Tuning the biaxial strain in the (001) plane to reach a chosen strain normal to the plane in Ba2SrTi3O9 (Pm)

Take Ba2SrTi3O9 (Pm). We change its biaxial strain in the (001) plane until the strain normal to the plane is −1.869 %, within 0.200 %. The calculations are PET-MAD-S 1.6, done in UPET 0.3.1. The catch is that runs exist for -1.6, -0.8, +0.8 and +1.6 % and for nothing in between.

Start with −1.6 %. The value comes out at 2.169 %. Right now we are too high. From physics, a crystal that is stretched in a plane usually gets thinner across it. So the next run should use +0.8 %. That run gives −0.897 %. Use the last two points for a linear estimate. That gives about +1.56 %. The available setting nearest to it is +1.6 %, with −1.780 %. That is close enough to the target. The search took three runs.